A search among crystals of space group R-3 for a given elastic constant C11

An elastic constant C11 of 87.57 GPa, within 5.00 GPa, is to be found among 8 crystals of space group R-3. Calculations with MACE-MPA-0 in MACE are carried out for one candidate at a time.

For each candidate, the formation energy has already been calculated. The values are given below.

| candidate | formation energy (eV/atom) |
|---|---|
| Li16Ta2P8O | −0.829 |
| Y2SnPbO6 | −2.528 |
| Ca2LaRuO6 | −2.523 |
| YAlO3 | −3.317 |
| Ba2SrRuO6 | −2.253 |
| TaSn2BiO6 | −1.880 |
| NiMo6Se8 | −0.421 |
| TlCuC2O6 | −1.193 |

In earlier results for crystals of space group R-3, the elastic constant C11 mostly falls as the formation energy rises, a higher formation energy going with a lower elastic constant C11. This trend guides the selection.

The calculation is first performed for YAlO3, yielding an elastic constant C11 of 287.94 GPa. This result is too high, so a crystal with a higher formation energy is taken next: Li16Ta2P8O, with a formation energy of −0.829 eV/atom. It gives 87.65 GPa. With this, the crystal that was sought has been found.